Among 15 crystals that contain iron, I looked for one with a transverse speed of sound of 2.80 km/s to within 0.07 km/s. The calculations were done with PBEsol in VASP 6.6.1, one candidate at a time.

We already know the mean atomic mass of all the candidates. They are listed here:

| candidate | structure | mean atomic mass (u) |
|---|---|---|
| Mn2FeNi | P4/mmm | 56.1 |
| Al2Fe | I4/mmm | 36.6 |
| FeSeS | Pmn2_1 | 55.6 |
| FeNi6Pt | Fm-3m | 75.4 |
| NbV3Fe4Sb4 | P-43m | 79.7 |
| TaFe | CsCl type | 118.4 |
| MnFePdSi | F-43m | 61.3 |
| AlFeBi2O6 | R3 | 59.7 |
| ZrFe2Sn | Heusler | 80.4 |
| FePd | WC type | 81.1 |
| FeCo2Pt | Pmmm | 92.2 |
| FeSi | CsCl type | 42.0 |
| FePd3 | P4/mmm | 93.8 |
| FeNiPt2 | Pmmm | 126.2 |
| Sr2LuFeO6 | Fm-3m | 50.2 |

In earlier results for crystals that contain iron, the ones with a higher mean atomic mass were mostly the ones whose transverse speed of sound was lower, and that guided the order of the search.

The first candidate was MnFePdSi, with a transverse speed of sound of 2.93 km/s.

Since the result is above the target, I moved to a higher mean atomic mass and took FeNi6Pt (75.4 u), which gave 3.04 km/s.

The result for FeNi6Pt did not follow the rule of thumb and moved away from the target. The mean atomic mass is clearly not the only thing that matters, so I kept going. Since the result is above the target, I moved to a higher mean atomic mass and took FePd (81.1 u), which gave 2.69 km/s.

A straight line through the last two results puts the target at a mean atomic mass of about 79.3 u. Of the candidates left, NbV3Fe4Sb4 comes nearest, at 79.7 u, and it gave 2.81 km/s.

That matches the target of 2.80 km/s within the tolerance, so this is the crystal I was looking for. It took four runs to find it.